We look for a crystal among 10 crystals of space group I4mm that contain oxygen with an elastic constant C13 of 53.6 GPa. A deviation of up to 2.0 GPa is accepted. Each candidate is calculated separately with SevenNet 0.13.0 at the SevenNet-0 level. The formation energy of every candidate is already known from earlier calculations. Here they are.

```
candidate  formation energy (eV/atom)
BaSrIrO4                       -1.928
LaAlPbO4                       -2.594
CeZnCuO4                       -1.870
CaLaAlO4                       -3.225
Sr3ZrRuO7                      -2.549
Sr3ZrOsO7                      -2.516
SrTi2PbO6                      -2.764
HfTi2N2O                       -1.989
CeCdCuO4                       -1.822
BaLaAlO4                       -3.081
```

We pick candidates using earlier results for crystals of space group I4mm that contain oxygen. In that group, a higher formation energy mostly means a lower elastic constant C13.

1. The search begins with SrTi2PbO6, which gives 64.0 GPa.
2. Since the value is too high, we look for a higher formation energy. LaAlPbO4 has -2.594 eV/atom. It gives 96.3 GPa.
3. With LaAlPbO4, the value moved away from the target. This shows that the formation energy is only a rough guide. Since the value is too high, we look for a higher formation energy. HfTi2N2O has -1.989 eV/atom. It gives 152.1 GPa.
4. The result for HfTi2N2O moved away from the target, against the rule of thumb. So the formation energy is not all that matters. Since the value is too high, we look for a higher formation energy. CeCdCuO4 has -1.822 eV/atom. It gives 52.6 GPa.

This is the crystal the search was after. It took four runs to find it.